Runs with rigid-ion Morse in LAMMPS are used to pin down the pressure at which the lattice parameter c of BaZrAl2O6 (R32) equals 13.1463 Å, to within 0.0090 Å. We can run at 0, 2, 4 and 6 GPa and at no other settings.

The first run, at 6 GPa, gives 13.0306 Å. Current result too low. Physically, pressure usually shortens the lattice parameters. That points towards 4 GPa, which returns 13.0870 Å. By a linear estimate the target sits at about 1.9 GPa, so the next run is at the nearest available setting, 2 GPa. Result: 13.1469 Å. That is near enough to 13.1463 Å. Search finished after three runs.